**Finding a crystal with a target band gap among crystals that contain oxygen**

Here we search among 15 crystals that contain oxygen for a crystal with a band gap of 4.28 eV, give or take 0.20 eV. Each candidate is calculated separately with LDA in Quantum ESPRESSO 7.5. Before these calculations, the crystal structures had already been relaxed with a different method, r2SCAN. For each candidate the mean atomic mass is known in advance, as the following table shows.

```
candidate          structure  mean atomic mass (u)
Sr2SiO4               I4/mmm                 38.19
In2Ge2O7                C2/m                 44.26
SiO2                  rutile                 20.03
HfTi2VO8                Imm2                 37.76
NaCaHfNbO6             F-43m                 43.05
In6O                    R-3m                100.70
TaPb2BiO6                R-3                 90.03
CaO                rock salt                 28.04
LiScO2              P4_12_12                 20.97
Ba2NbFeO6             P4/mmm                 51.94
Hf3VO8                    Cm                 59.53
GeO2                    C2/m                 34.88
V2O5                    Pmmn                 25.98
TiTaO4                 I-4m2                 48.80
TiBiO3      cubic perovskite                 60.97
```

Earlier results for crystals that contain oxygen show that those with a higher mean atomic mass mostly have a smaller band gap, and we can use this to guide our choice. The first candidate is In6O, and the calculation gives a band gap of 0.00 eV. Since the result is too low, the next candidate should have a lower mean atomic mass. In2Ge2O7, at 44.26 u, gives 1.95 eV. To bring the value up toward the target, we pick a crystal with a lower mean atomic mass, namely LiScO2 with 20.97 u. It yields 4.18 eV. That is close enough to 4.28 eV, which makes this crystal the one we wanted. We needed three runs to find it.